Among 16 crystals that contain boron, which one comes to a density of 2.57 g/cm³, within 0.20 g/cm³? To find out, PET-MAD-S 1.6 calculations are run in UPET 0.3.1, one crystal at a time. The table below gives the known mean atomic mass of each candidate.

```
candidate   structure  mean atomic mass (u)
Al3B2As3P2       Imm2                 38.93
InBSF4          F-43m                 33.38
In5BN6           P3m1                 55.75
BP          rock salt                 20.89
Al3B5C           Amm2                 16.33
Al2B3As2P3       Imm2                 32.92
InBPN            P3m1                 42.65
AlInB2N4          R3m                 27.43
HfTiBN            R3m                 62.79
Na4B2O5          C2/c                 17.60
AlB2PN2          Imm2                 17.93
CsBe2BO3F2        R32                 27.53
B5Sb2N3           R3m                 33.96
B5As2P2N          R3m                 27.98
GaBAs2          P-4m2                 57.59
BPO4               P1                 17.63
```

Among crystals that contain boron, a higher mean atomic mass has mostly gone with a higher density in earlier results. The search uses this to pick candidates.

1. Candidate 1 is HfTiBN. The calculation gives 8.95 g/cm³.
2. That is above the target, so the next candidate has a lower mean atomic mass: Na4B2O5, at 17.60 u. It gives 2.62 g/cm³.

This crystal is the one that was looked for, so the search stops here.